## Search among crystals that contain yttrium for a given mean nearest-neighbour distance

The aim is to find which of 10 crystals that contain yttrium has a mean nearest-neighbour distance of 1.91 Å, within 0.04 Å. The mean nearest-neighbour distance is calculated for one candidate at a time with HSE06 in the unnamed plane-wave code. For each candidate, the mean atomic mass is available in advance:

```
candidate   structure  mean atomic mass (u)
Y2AsTe           R-3m                 95.08
YCuO2        P6_3/mmc                 46.11
Y2SeO2         I4/mmm                 57.76
YHfN2            R-3m                 73.85
Y3Zn2Pd        P4/mmm                 83.98
YSc2Cu3O6        C2/m                 38.79
YTaO4            P2/c                 55.64
Y5ScAs3Te3         Cm                 91.42
Y2Cu2SeSO2       Imma                 55.99
Y2Se3           P-3m1                 82.95
```

For crystals that contain yttrium, earlier results link a higher mean atomic mass with a larger mean nearest-neighbour distance in most cases. Candidates are picked on that basis.

The search starts with YHfN2, which gives 2.30 Å. The value exceeds the target, so the search moves to a lower mean atomic mass. Y2Cu2SeSO2, at 55.99 u, gives 2.33 Å. Against the trend, Y2Cu2SeSO2 moves the result away from the target. The search continues, with mean atomic mass treated as a guide rather than a rule. Since the value is above the target, a crystal with a lower mean atomic mass is chosen next. This is YSc2Cu3O6 (38.79 u), which gives 1.91 Å. The value falls inside the tolerance. This is the crystal the search was for.